For GaBPN (P3m1), the question is which pressure gives a lattice parameter a of 2.5649 Å within 0.0010 Å. Each run is an r2SCAN+rVV10 calculation in VASP. The entries for this crystal cover 0, 2, 4 and 6 GPa and no other settings.

Starting at 0 GPa, the run gives 2.5742 Å.

The current result is too high, and pressure usually shortens the lattice parameters. The search therefore moves to 2 GPa. This gives 2.5649 Å. The result lies within the tolerance, and the search stops here.